Setting the band gap of SrS (rock salt) through control of share of S replaced by Se

The aim is to find the share of S replaced by Se that brings the band gap of SrS (rock salt) to 2.11 eV within 0.01 eV, using PBEsol calculations performed in FLEUR. The available runs are restricted to the settings 0, 25, 50, 75 and 100 %.

The search starts at 0 %, where the result is 2.30 eV. Because the initial run was made at the extreme setting and its value was too high, the search could continue in one direction only. At 25 % the value is 2.23 eV. A linear estimate from the last two runs places the target near 68 %. The closest setting available, 75 %, yields 2.11 eV. The result agrees with the target of 2.11 eV within the tolerance, so no further run is needed.